We search 10 crystals with the half-Heusler structure that contain tin for a maximum zone-centre phonon frequency without LO shift of 233 cm⁻¹, allowing 3 cm⁻¹. One candidate at a time is calculated with PBE in VASP.

Earlier calculations give the volume per atom of each candidate:

\begin{tabular}{lr}
\hline
candidate & volume per atom (Å³) \\
\hline
HfPtSn & 21.611 \\
ZrPdSn & 21.758 \\
HfNiSn & 19.087 \\
InAgSn & 27.152 \\
TiFeSn & 18.306 \\
KInSn & 34.926 \\
HfPdSn & 21.410 \\
LiInSn & 26.189 \\
MgCuSn & 20.324 \\
LuAuSn & 24.623 \\
\hline
\end{tabular}

Earlier results hold a useful trend for crystals with the half-Heusler structure that contain tin. Their maximum zone-centre phonon frequencies without LO shift mostly fall as their volumes per atom rise, so a larger volume per atom points to a lower maximum zone-centre phonon frequency without LO shift, and this guides the choice.

The calculation for KInSn, the first candidate, gives 154 cm⁻¹. The result is too low. With a smaller volume per atom of 24.623 Å³, LuAuSn is next and gives 134 cm⁻¹. The step to LuAuSn went the wrong way, contrary to the rule of thumb. The volume per atom is only part of the picture. Since the result is too low, the search turns to TiFeSn, whose volume per atom is smaller at 18.306 Å³. Its result is 233 cm⁻¹. Its value matches the target of 233 cm⁻¹ within the tolerance, so this is the crystal we were looking for.